This search looks among 12 crystals that contain sulfur for a mean nearest-neighbour distance of 2.4622 Å, within 0.0200 Å, calculating one candidate at a time with RPBE in GPAW. The mean atomic mass of each candidate is already known and is listed below.

| candidate | structure | mean atomic mass (u) |
|---|---|---|
| Y2SO2 | P-3m1 | 48.37 |
| BeS | zinc blende | 20.54 |
| Zn2SeS | P-4m2 | 60.45 |
| MnHgS2 | P-4m2 | 79.91 |
| Zn3TeSeS | P3m1 | 72.46 |
| Zn4Se3S | P-43m | 66.31 |
| GeS | rock salt | 52.34 |
| Hg3TeSeS | P3m1 | 140.07 |
| PbS | rock salt | 119.63 |
| Ge4Te3S | Pm-3m | 88.17 |
| Zn4SeS3 | P-43m | 54.58 |
| MgS | rock salt | 28.18 |

Guiding the choice here is a trend from earlier results for crystals that contain sulfur, in which a higher mean atomic mass mostly comes with a larger mean nearest-neighbour distance. Starting with Zn2SeS, the mean nearest-neighbour distance comes out as 2.4289 Å. Too low. Next comes Zn3TeSeS, whose mean atomic mass is higher at 72.46 u, and it gives 2.4839 Å. A straight line through the last two results puts the target at a mean atomic mass of about 67.72 u. Of those left, Zn4Se3S comes nearest (66.31 u), and it gives 2.4490 Å. That value lies within the tolerance, and the search among crystals ends here after three runs.